This section describes how I searched for the pressure at which the lattice parameter a of Si3Ge (C2/m) equals 12.71 Å within 0.01 Å, with calculations at the PBEsol level in GPAW. Only 0, 1, 2, 3 and 4 GPa can be used as settings.

At 0 GPa, the first calculation yields 12.89 Å. At this point the result was too high. It is known that pressure usually shortens the lattice parameters, so the next run used 2 GPa and gave 12.80 Å. Drawing a straight line through the two most recent results puts the target at roughly 4.0 GPa. The nearest setting I can use is 4 GPa. It gives 12.71 Å. That is close enough to the target of 12.71 Å, and no further runs were needed.

Below, each run mentioned in the text appears in the order in which I performed it.

| pressure (GPa) | a (Å) |
|---|---|
| 0 | 12.89 |
| 2 | 12.80 |
| 4 | 12.71 |